Among 10 crystals that contain vanadium, a crystal with an elastic constant C13 of 183.95 GPa ± 5.00 GPa is sought. Candidates are calculated one by one with PET-OMat-S in UPET.

Values of the formation energy from earlier calculations are given for each candidate in the table below.

\begin{tabular}{lrr}
\hline
candidate & structure & formation energy (eV/atom) \\
\hline
V2FeRu & P4/mmm & -0.19 \\
HfV5N6 & P-6m2 & -1.14 \\
LaVZn2 & P4/mmm & 0.05 \\
V2Ir9W & R3m & -0.46 \\
VMnP2 & P-3m1 & -0.67 \\
V2Al3As3 & R32 & -0.04 \\
VCoSi4 & R-3m & -0.28 \\
V2NiPdSi2 & R3m & -0.04 \\
ScVHg & I4mm & 0.11 \\
TaVCo2 & P4/mmm & -0.14 \\
\hline
\end{tabular}

For crystals that contain vanadium, earlier results indicate that the elastic constant C13 is mostly lower when the formation energy is higher. This is used to select candidates.

The first candidate is V2Al3As3. Its elastic constant C13 comes out as 65.69 GPa.

Since the result falls short of the target, the search turns to HfV5N6, whose formation energy is lower, at -1.14 eV/atom. Its result is 179.10 GPa.

This is within the tolerance of the target, so this crystal is the one sought.